Tuning BSb (zinc blende) to a chosen volume per atom by varying the share of Sb replaced by As

Our aim is a volume per atom of 17.9 Å³ for BSb (zinc blende), within 0.2 Å³. The setting to vary is the share of Sb replaced by As, and each run is an AM05 calculation in VASP. Runs can be done at 0, 25, 50, 75 and 100 %, but not at any setting in between or beyond.

A first calculation at 75 % yields 14.7 Å³. That is too low, and one run does not show which way to go, so a second run is made at 100 %. It gives 13.6 Å³.

Drawing a straight line through the last two points puts the target near 2 %, so we run at 0 %, the closest setting available, and get 17.9 Å³. This lies within the tolerance, and we stop here after three runs.

Here is the full list of runs, kept in the order in which we made them.

```
share replaced (%)  volume per atom (Å³)
75                                  14.7
100                                 13.6
0                                   17.9
```